A worked search: matching a target substitution energy among copper-doped crystals

We want to find, among 12 copper-doped crystals, a crystal with a substitution energy of 5.3 eV, allowing 0.2 eV either way. The substitution energy is calculated for one candidate after another with PET-OMat-S+D3(BJ) in UPET 0.3.1.

The table below lists the change in volume per atom of each candidate, taken from earlier calculations.

```
candidate  crystal structure                                                                defect  change in volume (%)
ZrPtSi                  Pnma                                            Cu-doped, cell of 24 atoms                -0.566
ZnCdO2                  P3m1  Cu-doped, −2.4% biaxial strain in the (0001) plane, cell of 36 atoms                -0.140
CdHg4Te5               I-4m2                                            Cu-doped, cell of 30 atoms                -2.553
Mg3CdS4                  R3m   Cu-doped, −1.5% biaxial strain in the (111) plane, cell of 32 atoms                -1.112
MgZnH4O4                C2/m                                            Cu-doped, cell of 40 atoms                -0.950
BeI2                    Ibam                                            Cu-doped, cell of 30 atoms                -0.708
SiC              zinc blende                                            Cu-doped, cell of 54 atoms                 0.384
TiPtGe          half-Heusler                                            Cu-doped, cell of 24 atoms                -1.537
MgZn4O5               I4/mmm                                            Cu-doped, cell of 50 atoms                -0.192
MgZn3SeS3                R3m                                            Cu-doped, cell of 32 atoms                -0.560
MgZnO2                    P2                                            Cu-doped, cell of 32 atoms                -0.259
MgZnGeO4                Imma                                            Cu-doped, cell of 28 atoms                -0.340
```

A useful pattern from earlier results: among copper-doped crystals, a larger change in volume per atom mostly comes with a higher substitution energy. We will use this as a guide. Our first calculation is for Cu-doped TiPtGe, with a result of 1.9 eV. Too low. The next candidate should have a larger change in volume per atom, so we take Cu-doped SiC, at 0.384 %, and get 5.3 eV. This crystal matches the target closely enough, and the search is complete.